# Selecting among crystals of space group I4/mmm that contain sulfur by maximum zone-centre phonon frequency without LO shift

This search covers 10 crystals of space group I4/mmm that contain sulfur. The goal is a maximum zone-centre phonon frequency without LO shift of 280 cm⁻¹ within 7 cm⁻¹, and candidates are calculated one after another using PET-OMat-S in UPET.

For each candidate we already have the mean nearest-neighbour distance from previous calculations, as listed here:

\begin{tabular}{lr}
\hline
candidate & mean nearest-neighbour distance (Å) \\
\hline
Ge3Se2S & 2.750 \\
Zr2Pb3S7 & 2.634 \\
Pb5Te4S & 3.149 \\
Sc2MnS4Cl2 & 2.385 \\
CaGe4S5 & 2.622 \\
Mg2Sn2PbS5 & 2.643 \\
Sn4PbS5 & 2.888 \\
K6SeS2 & 3.261 \\
Zn5Te4S & 2.647 \\
Sr2MnS4 & 2.526 \\
\hline
\end{tabular}

We rely on a trend seen earlier for crystals of space group I4/mmm that contain sulfur: where the mean nearest-neighbour distance is larger, the maximum zone-centre phonon frequency without LO shift is mostly lower. This helps decide which candidate comes next.

We start with K6SeS2. It gives 195 cm⁻¹.

Since the value is too low, the next choice is Sn4PbS5, whose mean nearest-neighbour distance of 2.888 Å is smaller. It yields 216 cm⁻¹.

To bring the value up toward the target, we try a smaller mean nearest-neighbour distance. Zn5Te4S, at 2.647 Å, gives 284 cm⁻¹.

That result is within the tolerance, so this crystal is the one sought.